**The minimum direct gap of crystals that contain carbon and a search for a target value**

We look for a minimum direct gap of 3.2 eV, within 0.1 eV, among 10 crystals that contain carbon. The minimum direct gap is calculated with PBEsol in GPAW, one candidate at a time.

The table below gives the known mean atomic mass of each candidate.

```json
[
  {"candidate": "SnCO4", "structure": "P2", "mean atomic mass (u)": 32.45},
  {"candidate": "Si3SnC4", "structure": "P-43m", "mean atomic mass (u)": 31.38},
  {"candidate": "Ti2Si3C5", "structure": "P3m1", "mean atomic mass (u)": 24.00},
  {"candidate": "BaGeCO", "structure": "P3m1", "mean atomic mass (u)": 59.49},
  {"candidate": "SnCO4", "structure": "C2", "mean atomic mass (u)": 32.45},
  {"candidate": "SrTe2C2N2", "structure": "C2/c", "mean atomic mass (u)": 56.41},
  {"candidate": "Si5PbC6", "structure": "Cm", "mean atomic mass (u)": 34.97},
  {"candidate": "Si2PbC3", "structure": "P3m1", "mean atomic mass (u)": 49.90},
  {"candidate": "GeCO4", "structure": "Cc", "mean atomic mass (u)": 24.77},
  {"candidate": "GeC2O6", "structure": "C222", "mean atomic mass (u)": 21.41}
]
```

To choose, we use what earlier results show for crystals that contain carbon. Those with a higher mean atomic mass mostly have a smaller minimum direct gap.

We start with GeCO4. The result is 4.3 eV.

This is too high, so we go to a crystal with a higher mean atomic mass. That is Si5PbC6, with 34.97 u. Its result is 1.0 eV.

A linear estimate through the last two points gives a mean atomic mass of about 28.17 u. Among the remaining crystals, Si3SnC4 is nearest (31.38 u). We get 1.8 eV.

So far the results point to a window. The wanted crystal should have its mean atomic mass between 24.77 u and 31.38 u. That follows from the data and from the rule we searched by. But no untried candidate sits in that window, so the search closes empty. Closest so far: GeCO4, with 4.3 eV.